Adjusting the share of Se replaced by S to reach a target Debye temperature in PbSe (rock salt)

The task was to determine the share of Se replaced by S that brings the Debye temperature of PbSe (rock salt) to 194 K within 1 K. I used PBE in GPAW for this. The calculations can only be carried out at 0, 25, 50, 75 and 100 %, so the answer is limited to these settings.

At 25 %, the first calculation gave 200 K. This value is too high. As one run does not show which way to go, I tried 50 % next, which gave 207 K.

A linear estimate based on the last two runs gives about 4 %, so I took the nearest available setting, 0 %. It gave 195 K. With this result the target is met within the tolerance, after three runs.